**Worked example: choosing among crystals that contain tungsten by maximum instantaneous d-shell moment**

Which of 11 crystals that contain tungsten has a maximum instantaneous d-shell moment of 1.702 μB, to within 0.010 μB? We calculate the maximum instantaneous d-shell moment for one candidate at a time, using PBEsol+DMFT in w2dynamics. Before these calculations, the structures were relaxed with r2SCAN, a different method. The calculations assume a paramagnet at 600 K. The table below lists, for each candidate, the maximum lasting d-shell moment obtained in earlier calculations.

| candidate | structure | max. lasting moment of a d shell (μB) |
|---|---|---|
| NiWO4 | P2/c | 1.84 |
| WMo3N4 | P-6m2 | 0.10 |
| W2Mo3N5 | P-6m2 | 0.13 |
| TiAl2W5 | P-4m2 | 0.10 |
| Ti2VWSi4 | Pmm2 | 0.28 |
| Rh2WO6 | P4_2/mnm | 0.00 |
| TaWMo4 | Cmmm | 0.05 |
| VIr2W | Imma | 0.20 |
| Ti3W5 | Im-3m | 0.15 |
| WMoSiGe3 | Amm2 | 0.04 |
| MnWB4 | P2_1/m | 0.86 |

The search is guided by a trend seen in earlier results for crystals that contain tungsten. In these, the ones with a larger maximum lasting d-shell moment mostly have a larger maximum instantaneous d-shell moment as well.

We start with W2Mo3N5, for which the calculation gives 1.719 μB. The value lies above the target, so the next candidate should have a smaller maximum lasting d-shell moment. We take WMo3N4, with 0.10 μB, and obtain 1.701 μB. We have therefore found the crystal we were looking for, after two runs in total.